MnFe11Pd2Pt2 (Amm2): mean nearest-neighbour distance against biaxial strain in the (100) plane

Problem: find the biaxial strain in the (100) plane for which the mean nearest-neighbour distance of MnFe11Pd2Pt2 (Amm2) equals 2.5251 Å within a tolerance of 0.0030 Å. Calculations use PBEsol in VASP. Consider only -2.4, -1.6, -0.8 and 0 %, since runs at any other setting are not possible here.

We begin at 0 % and obtain 2.5345 Å.

With the value too high, the next setting is chosen on the side indicated by the fact that stretching a crystal usually moves its atoms apart. This is -0.8 %, and the result is 2.5177 Å.

The search ends without a setting that meets the target 2.5251 Å. The results for the neighbouring settings -0.8 % and 0 % bracket it, yet both lie outside the tolerance. Setting -0.8 % comes closest, with 2.5177 Å. By linear interpolation, the target would be reached at about -0.45 %.